We look for the compressive stress along z that brings the volume per atom of Mg2Ge (antifluorite) to 22.23 Å³ within 0.04 Å³, using PBE in the unnamed code. Only -5, -3, -1 and 0 GPa are available as settings for the runs.

We begin with 0 GPa. The result is 22.06 Å³.

Since the first run sits at the end of the range and falls short, the next step goes the only way left. We try −3 GPa and obtain 22.54 Å³.

A straight line through the last two runs reaches the target at about −1.1 GPa. The nearest available setting, −1 GPa, gives 22.22 Å³.

That is close enough to the target 22.23 Å³, and the search ends. It takes three runs in total.